This record addresses the following question: which of 15 point defects in crystals that contain sulfur has a change in volume per atom of 1.8 %, within 0.2 %? The change in volume per atom is calculated for one candidate at a time with PBEsol in VASP 6.6.1. For reference, the distances to the site's neighbours of the candidates, taken from earlier calculations, are as follows.

| candidate | crystal structure | defect | mean distance to neighbours (Å) |
|---|---|---|---|
| CdHg5SeS5 | P3m1 | Br-doped, cell of 36 atoms | 2.98 |
| AlInS3 | R3c | Ti-doped, cell of 30 atoms | 2.46 |
| MgPbSeS | R3m | Au-doped, cell of 28 atoms | 2.70 |
| TaBiSN2 | P-6m2 | 16.7% Pb | 2.48 |
| Sn2SeS3 | Ima2 | P-doped, cell of 24 atoms | 2.60 |
| KCu4S3 | P4/mmm | Se-doped, cell of 32 atoms | 2.41 |
| LiAgP2S6 | C2 | 8.33% As | 2.20 |
| Zn5SeS4 | R3m | In-doped, cell of 40 atoms | 2.60 |
| MgCdS2 | P3m1 | Al-doped, cell of 36 atoms | 2.29 |
| TlNi2S2 | I4/mmm | Sn-doped, cell of 25 atoms | 2.60 |
| HfSnSe2S2 | Cm | 25% Cl | 2.74 |
| CoSbS | Pmn2_1 | Bi-doped, cell of 24 atoms | 2.56 |
| Sr2SnS4 | Ama2 | 12.5% Cl | 2.93 |
| SnS2 | I4_1/amd | Be-doped, cell of 24 atoms | 2.41 |
| BaTaS3 | P6_3/mmc | 25% Nb | 2.48 |

The search draws on a tendency seen in earlier results for point defects in crystals that contain sulfur, where those with a larger distance to the site's neighbours mostly also have a larger change in volume per atom.

The search starts with Bi-doped CoSbS, which gives 0.9 %. Too low, so the search moves to a larger distance to the site's neighbours. Au-doped MgPbSeS, with 2.70 Å, gives 0.4 %. The result for Au-doped MgPbSeS does not follow the rule of thumb and lies further from the target. The distance to the site's neighbours alone is thus an incomplete guide. Since the result is below target, Sr2SnS4 with 12.5% Cl is chosen for its larger distance to the site's neighbours of 2.93 Å. It gives 2.7 %. The value is above the target. Next comes a crystal with a smaller distance to the site's neighbours: HfSnSe2S2 with 25% Cl, at 2.74 Å. Its result is 1.9 %. With this result the target of 1.8 % is met within the tolerance, and this crystal is therefore the answer.